Search among crystals of space group P3m1 for a crystal with a specified density of states near the Fermi level

Among 12 crystals of space group P3m1, the aim was to find one with a density of states near the Fermi level of 0.466 states/eV per atom within 0.050 states/eV per atom. The density of states near the Fermi level was calculated for one candidate at a time with PBEsol in SIESTA 5.4.2. Earlier calculations had given the volume per atom of every candidate. These values are collected in the following table.

| candidate | volume per atom (Å³) |
|---|---|
| MnRhBiAs | 19.18 |
| ZnCoSO | 14.67 |
| MnCr2Co | 10.75 |
| TiGeSnC | 18.56 |
| NiWMo | 14.06 |
| MnCoNi2 | 10.31 |
| SiGe2Sn | 25.27 |
| SiGe3Sn2 | 26.56 |
| MnCoPt2 | 13.68 |
| GePb2C | 25.32 |
| TiNbC | 13.29 |
| ZrNbC | 15.12 |

Earlier results for crystals of space group P3m1 showed that those with a larger volume per atom mostly had a lower density of states near the Fermi level. This guided the choice of candidates. The search began with MnCoNi2, which gave 1.428 states/eV per atom. The value was above the target. A crystal with a larger volume per atom, SiGe2Sn at 25.27 Å³, was calculated next and yielded 0.046 states/eV per atom. A straight line through the last two results placed the target at a volume per atom of about 20.72 Å³. Of the remaining candidates, MnRhBiAs came closest (19.18 Å³) and gave 0.641 states/eV per atom. No further candidate was calculated. Taken together, the results and the search rule indicated volume per atom between 19.18 Å³ and 25.27 Å³ for the wanted crystal, yet no untried candidate had a value there. Of all the results, that of MnRhBiAs came closest, with 0.641 states/eV per atom.